Our target is a density of states near the Fermi level of 0.21 states/eV per atom, with a tolerance of 0.01 states/eV per atom, somewhere among 8 crystals of space group P4/mmm. We calculate the candidates one by one with PBE+U in VASP 6.6.1. We start from the volume per atom of the candidates, taken from earlier calculations and collected in the table below.

```
candidate  volume per atom (Å³)
BaPd2As2                 22.489
KPd2As2                  21.067
SrPd2As2                 20.733
Ba2TiTaO6                13.791
LaPd2As2                 20.178
TiTaPb2O6                13.179
Ca2TiTaO6                12.587
Sr2TiTaO6                13.036
```

To choose the next candidate, the workflow relies on earlier results for crystals of space group P4/mmm: in these, a larger volume per atom mostly comes with a higher density of states near the Fermi level.

We start with TiTaPb2O6, which gives 0.33 states/eV per atom.

Too high, so we choose a smaller volume per atom. The next candidate is Ca2TiTaO6 (12.587 Å³), which gives 0.22 states/eV per atom.

This crystal therefore meets the target of 0.21 states/eV per atom, and the search is complete after two runs.